At which share of Ga replaced by Al does the lattice parameter a of Ga3BP3N (Amm2) come to 3.476 Å, give or take 0.001 Å? We answer this with PBEsol runs in VASP. The available settings are limited to 0, 33.3, 66.7 and 100 %, and the answer must be sought among these.

First run at 0 %: 3.484 Å. Since the first run already used an extreme setting and its value was too high, the search can only move one way. 33.3 % is next and gives 3.479 Å. Going by a linear estimate, about 53 %. The nearest setting is 66.7 %, giving 3.476 Å. That is within the tolerance, so the search stops here after three runs.